# Searching crystals of three elements for a given elastic constant C12

We search 16 crystals of three elements for an elastic constant C12 of 28.15 GPa, within 4.00 GPa, calculating one candidate after another with PBE+D3(BJ) in SIESTA.

Earlier calculations give the mean nearest-neighbour distance of each candidate. The table below lists them.

| candidate | structure | mean nearest-neighbour distance (Å) |
|---|---|---|
| Mg2AsCl | R3m | 2.553 |
| CaZn3O4 | P-43m | 2.027 |
| MgSiN2 | R3m | 1.792 |
| CaPbF4 | R-3m | 2.415 |
| Mg3Ag2Se4 | P-43m | 2.650 |
| Zn3CdO4 | P-43m | 2.014 |
| MgSiN2 | P3m1 | 1.793 |
| Na6BiSb | P-6m2 | 3.087 |
| SiSnC2 | P6_3mc | 1.965 |
| ZnSiN2 | R-3m | 1.992 |
| Mg3Ag2S4 | P-43m | 2.536 |
| Mg2PCl | R3m | 2.476 |
| InCuO2 | R-3m | 1.940 |
| Cs2CdF4 | I4/mmm | 2.447 |
| Li2SnF6 | P-31m | 2.009 |
| BiSbSe3 | R3m | 2.893 |

In earlier results for crystals of three elements, the elastic constant C12 was mostly lower where the mean nearest-neighbour distance was larger. This tells us which candidate to try next.

The first calculation, for Mg3Ag2Se4, gives an elastic constant C12 of 42.25 GPa.

That is too high, so the next pick has a larger mean nearest-neighbour distance: BiSbSe3, at 2.893 Å. It gives 25.47 GPa.

That is close enough to 28.15 GPa. This crystal is the answer, and the search took two runs.